The task is to find the share of Zn replaced by Cd at which the volume per atom of BaZnSeO (Pm) reaches 24.409 Å³, to within 0.100 Å³. Calculations with PBE in the unnamed plane-wave code are used to answer it. Runs are limited to 0, 25, 50, 75 and 100 %, and no intermediate settings are available.

The first run, at 25 %, gives 23.559 Å³.
Too low, and the direction is not yet known, so a second point was taken at 0 %, giving 23.162 Å³.
The last two runs, joined by a straight line, point to about 79 %. The run at 75 %, the nearest available, gives 24.674 Å³.
The results at 25 % and 75 % straddle the target. A run at 50 %, in between, gives 24.129 Å³.
No setting meets the tolerance. The target of 24.409 Å³ lies between the results for 50 % and 75 %, which are neighbouring settings, but neither is close enough. The nearer is 75 %, at 24.674 Å³. A straight line between the two results reaches the target at about 63 %.